This search targets a volume per atom of 12.64 Å³ (within 0.03 Å³) for ZrO2 (P4_2/mnm), varying the biaxial strain in the (001) plane. All runs use PBEsol in GPAW 26.7.0. Runs can be performed at 0, +1.2, +2.4 and +3.6 %, but not at any intermediate setting.

At +1.2 %, the first result is 12.84 Å³. The value we have is too high, and stretching a crystal usually gives it more volume. This places the next run at 0 %, which returns 12.63 Å³. This is within the tolerance, so the search ends here after two runs. Interpolated between the runs, 12.64 Å³ is reached at roughly +0.06 %.